This page records a search for the pressure that brings the volume per atom of NiPtSi2 (Pmc2_1) to 13.314 Å³ (tolerance 0.050 Å³), using optB86b-vdW in VASP. The only settings available for runs are 0, 5, 10 and 15 GPa.

The first run, at 0 GPa, gives 13.642 Å³. The result so far is too high. Since pressure lowers the volume per atom, I moved to 10 GPa, which gives 12.972 Å³. A straight line through the last two runs reaches the target at about 4.9 GPa. The nearest setting available is 5 GPa, which gives 13.283 Å³. The target of 13.314 Å³ is met within the tolerance, and the search stops.

The table below lists every run from this page in the order they were done.

```
pressure (GPa)  volume per atom (Å³)
0                             13.642
10                            12.972
5                             13.283
```